Target: a minimum direct gap of 1.8 eV, with a tolerance of 0.1 eV, from a pool of 9 crystals that contain aluminium. We calculate candidates one by one with HSE06@PBE in GPAW 26.7.0. Before these calculations, the structures had been relaxed with PBEsol.

We already have the mean atomic mass of each candidate, shown below.

| candidate | mean atomic mass (u) |
|---|---|
| Al2In2AsP3 (Pmm2) | 56 |
| Al2GaIn2P5 (Cm) | 51 |
| Al2GaIn2Sb5 (Cm) | 96 |
| YAlGa2N4 (P3m1) | 39 |
| Al3BN4 (P-43m) | 18 |
| AlGaIn4P6 (Cm) | 62 |
| Al2Ga2SbAsP2 (Cm) | 57 |
| Al4GaBN6 (Cm) | 23 |
| Al2GaIn2As5 (Cm) | 73 |

For crystals that contain aluminium, earlier results point to a pattern: when the mean atomic mass is higher, the minimum direct gap is mostly smaller. We choose candidates with that in mind.

1. First up is Al4GaBN6, which gives 5.3 eV.
2. Above the target, so a higher mean atomic mass is next: Al2GaIn2As5 with 73 u. Result: 1.3 eV.
3. A linear estimate through the last two points suggests a mean atomic mass near 67 u. AlGaIn4P6, with 62 u, is the nearest candidate left, and it gives 1.8 eV.

So this crystal is the one we were looking for.